For LiGaO2 (P4/mmm), I look for the strain along [001] under uniaxial stress at which the minimum direct gap comes to 3.438 eV, within 0.030 eV, using G0W0@PBEsol in VASP 6.6.1. These values use structures that I first relax with LDA. Keep in mind that the setup allows -1.6, -0.8, 0, +0.8 and +1.6 % and nothing else.

My first run is at 0 %. It gives 3.580 eV. Too high so far, and one point does not show which way to move. A second run at -0.8 % gives 3.726 eV. From the last two runs, a linear estimate gives about +0.78 %. The nearest available setting is +0.8 %, and there I get 3.431 eV. That meets the target: at +0.8 % the value is 3.431 eV, after three runs in all.

The table below lists all the runs I describe above, in the order I ran them.

| strain (%) | minimum direct gap (eV) |
|---|---|
| 0 | 3.580 |
| -0.8 | 3.726 |
| 0.8 | 3.431 |